What pressure gives W3MoSi8 (C2/m) the volume per atom we want?

We want the pressure at which W3MoSi8 (C2/m) has a volume per atom of 13.214 Å³, to within 0.020 Å³, and we find it with SevenNet-0 calculations in SevenNet. Only 0, 2, 4 and 8 GPa are available as settings for the runs.

At 2 GPa, the first calculation comes out at 13.560 Å³.

Physics gives a clear hint here, since pressure lowers the volume per atom. As the value so far is too high, the next step is 8 GPa, which yields 13.215 Å³.

With this result inside the tolerance, the search is complete after two runs.